**Li2Se (antifluorite): shear strain ε_xy required for a target energy above the undeformed crystal**

The question is at which shear strain ε_xy the energy above the undeformed crystal of Li2Se (antifluorite) reaches 1.7 meV/atom, within 0.1 meV/atom. Calculations with PBE in the unnamed plane-wave code answer it. Calculations are available only at +0.29, +0.57, +0.86, +1.14, +1.43, +1.71 and +2 %.

The initial run at +1.14 % yields 0.8 meV/atom. The value so far is too low. Since the energy rises as the crystal is deformed further, the next setting is +1.71 %, which gives 1.8 meV/atom. This is close enough to the target, and two runs suffice.